Finding a suitable effective hole mass among crystals that contain zirconium

The task is to find, among 14 crystals that contain zirconium, a crystal whose effective hole mass is 2.115 mₑ, to within 0.100 mₑ. Each candidate is calculated in turn with r2SCAN in VASP 6.6.1.

Each candidate's band gap has been calculated before, and the values are summarised below.

```
candidate,band gap (eV)
ZrHfTiGeO8 (Pm),3.88
CaZr2PbO6 (Cmmm),3.40
ZrSe2 (Pca2_1),0.92
Sr3Zr2PbO9 (P4/mmm),1.59
ZrHfGe2O8 (Cm),4.25
BaZr2PbO6 (Cmcm),3.48
Zr2Si3C5 (P3m1),1.13
ZrHf3Sn4S16 (P2/m),0.74
ZrHfSiGeO8 (I-4m2),5.44
Sc2ZrPbO6 (R32),2.80
ZrHfSi2O8 (Imm2),3.64
NaLaZr2O6 (I-42m),4.23
Zr3HfO8 (R-3m),3.91
Zr2HfTiS4O4 (C2),0.87
```

In earlier results for crystals that contain zirconium, the band gap and the effective hole mass have mostly risen together, so that a larger band gap usually means a larger effective hole mass. We follow this pattern when choosing the next candidate.

First we calculate Zr3HfO8 and obtain 0.712 mₑ.

That is too low, so the next candidate should have a larger band gap: ZrHfSiGeO8, at 5.44 eV. It gives 2.687 mₑ.

Too high. ZrHfGe2O8, with a smaller band gap of 4.25 eV, comes next. It yields 2.414 mₑ.

This is too high, so a crystal with a smaller band gap comes next: NaLaZr2O6, with 4.23 eV. It gives 1.252 mₑ.

After four runs, it is worth taking stock. The rule behind the search, together with the values computed so far, places the wanted band gap between 4.23 eV and 4.25 eV. None of the candidates left to try has a value in that interval, so the search stops at this point. Of the crystals computed, ZrHfGe2O8 came closest, at 2.414 mₑ.